At which share of Ta replaced by W does the density of TaC (rock salt) come to 15.49 g/cm³, within 0.06 g/cm³? The question was answered with PET-OMAD-S calculations carried out in UPET 0.3.1. Runs are available at 0, 25, 50, 75 and 100 % and at no other settings, which means the setting in question can only be one of these.

The initial run is made at 100 % and gives 15.82 g/cm³. With the first run placed at an extreme setting and its result too high, the remaining choices all lay on one side of it. The search therefore continued with 75 %, and the result there was 15.52 g/cm³. Since the value is within the tolerance, the search ends at this run, having used two runs in total.